## Searching among crystals that contain chromium for a given degree of spin polarisation near the Fermi level

We have 8 crystals that contain chromium and want one with a degree of spin polarisation near the Fermi level of 100.25 %, allowing 3.00 %. Calculations with PBEsol in VASP 6.6.1 are made for one candidate at a time.

Earlier calculations have already provided the volume per atom for all candidates. They are collected in the following table.

```
candidate	volume per atom (Å³)
CrMoCN (P3m1)	9.05
Ca2TiCrO6 (P4/mmm)	10.86
Cs2CrCl4 (I4/mmm)	29.81
CrNi (CsCl type)	11.42
MnCrF4 (Cmmm)	12.50
CrSbO3 (P4mm)	11.55
CrCoSb4 (P2/m)	20.36
MgCrO2 (R-3m)	9.03
```

To choose the next candidate, we use a trend seen in earlier results for crystals that contain chromium: where the volume per atom is larger, the degree of spin polarisation near the Fermi level is mostly higher as well.

The first candidate is MgCrO2, and its degree of spin polarisation near the Fermi level comes out as 25.14 %. The result is below the target. We therefore try CrCoSb4, with a larger volume per atom of 20.36 Å³, and obtain 51.02 %. The value lies below the target. Moving to a larger volume per atom, we calculate Cs2CrCl4, whose volume per atom is 29.81 Å³, and get 100.00 %. This is the crystal we were looking for, and the search ends here after three runs.